### Locating the pressure at which Nb3CrN4 (Imm2) attains a given lattice parameter a

Using PET-MAD-S 1.6 in UPET, we determined the pressure required for the lattice parameter a of Nb3CrN4 (Imm2) to equal 2.888 Å within 0.002 Å. Runs are available at 0, 3, 6 and 12 GPa and at no other settings.

The first run was performed at 12 GPa and gave 2.865 Å.

It is known that pressure usually shortens the lattice parameters. With the current value too low, the search moved to 6 GPa, where the result was 2.887 Å. The result is within the tolerance, and no further runs were needed. In total the search took two runs.